Looking among crystals that contain barium for a given minimum direct gap

Aim: find which of 14 crystals that contain barium reaches a minimum direct gap of 3.990 eV, give or take 0.200 eV. Method PBE, program Quantum ESPRESSO 7.5, one crystal at a time. For each candidate the formation energy is already known from earlier calculations, as follows.

```
candidate    structure  formation energy (eV/atom)
BaPbCl2F2         R-3m                     −2.3114
BaSrHfTiO6        Pmm2                     −3.2071
BaBrCl          P4/nmm                     −2.4654
Ba2LiReO6        Fm-3m                     −2.3523
BaCu2PI           I4mm                     −0.6818
BaZrAl2O6       P4/mmm                     −2.8255
BaSr2Hf3O9        Cmmm                     −3.3545
KBa4Sb3O        I4/mcm                     −1.3399
BaCa7Zn4S12         Pm                     −1.6146
BaZrAl2O6         Imm2                     −2.8897
BaSrF4          P4/mmm                     −3.8937
BaIn2SbP        P6_3mc                     −0.5235
BaMgSe2O7         Ama2                     −1.4833
Ba3GaPO7        P6_3mc                     −2.5581
```

Earlier results for crystals that contain barium show that those with a higher formation energy mostly have a smaller minimum direct gap. I use this to choose the next candidate. The first crystal I calculate is Ba3GaPO7, with a minimum direct gap of 3.331 eV. Since the value is too low, I pick BaZrAl2O6 (Imm2), whose formation energy is lower at −2.8897 eV/atom. Result: 3.319 eV. BaZrAl2O6 (Imm2) does not follow the guide: its result is further off. So formation energy is not the only thing that matters, and I continue. Since the value is too low, I pick BaSrHfTiO6, whose formation energy is lower at −3.2071 eV/atom. Result: 2.588 eV. For BaSrHfTiO6 the value went the wrong way despite its formation energy, so the rule of thumb does not hold every time. The search continues. Since the value is too low, I pick BaSrF4, whose formation energy is lower at −3.8937 eV/atom. Result: 6.614 eV. The linear estimate from the last two results is a formation energy of roughly −3.4462 eV/atom. The closest remaining candidate is BaSr2Hf3O9, at −3.3545 eV/atom. Result: 4.041 eV. This is the crystal I was looking for, and the search ends after five runs.